A target band gap among crystals that contain zinc

This workflow searches 11 crystals that contain zinc for one whose band gap equals 0.68 eV to within 0.10 eV, calculating candidates one after another with LDA in FLEUR MaX-R8.1. The structures used here were relaxed beforehand with r2SCAN, a separate method from the one used for the properties. The table below gives the mean atomic mass of each candidate, which is available before the search begins.

```json
[
  {"candidate": "LiZn3Ag4 (Im-3m)", "mean atomic mass (u)": 79.3},
  {"candidate": "ZnPtTeSe (P4/mmm)", "mean atomic mass (u)": 116.8},
  {"candidate": "ZnGeO3 (R-3)", "mean atomic mass (u)": 37.2},
  {"candidate": "ZnF2 (fluorite)", "mean atomic mass (u)": 34.5},
  {"candidate": "Zn2SnTe2Se (P-3m1)", "mean atomic mass (u)": 97.3},
  {"candidate": "Cu2ZnSnS4 (I-42m)", "mean atomic mass (u)": 54.9},
  {"candidate": "ZnSnO3 (R32)", "mean atomic mass (u)": 46.4},
  {"candidate": "Mg4ZnHgO6 (P-3m1)", "mean atomic mass (u)": 38.3},
  {"candidate": "LiZnAuSn (F-43m)", "mean atomic mass (u)": 97.0},
  {"candidate": "ZnInNO (Pmc2_1)", "mean atomic mass (u)": 52.6},
  {"candidate": "Zn2SiSnO6 (P2_1/c)", "mean atomic mass (u)": 37.4}
]
```

In earlier results for crystals that contain zinc, crystals whose mean atomic mass is higher mostly have a band gap that is smaller, which serves as a guide for the selection. Beginning with ZnSnO3, the workflow obtains a band gap of 1.16 eV. Since the result lies above the target, a crystal with a higher mean atomic mass is taken next: Cu2ZnSnS4, at 54.9 u, which gives 0.00 eV. From the last two points, a linear estimate suggests a mean atomic mass of roughly 49.9 u. The candidate nearest to this is ZnInNO, with 52.6 u, and its result is 0.15 eV. After three runs, the workflow stops without a crystal that meets the target of 0.68 eV. The results and the search rule both point to a mean atomic mass between 46.4 u and 52.6 u, but no candidate left untried lies there. Of the crystals computed, ZnSnO3 came nearest, with 1.16 eV.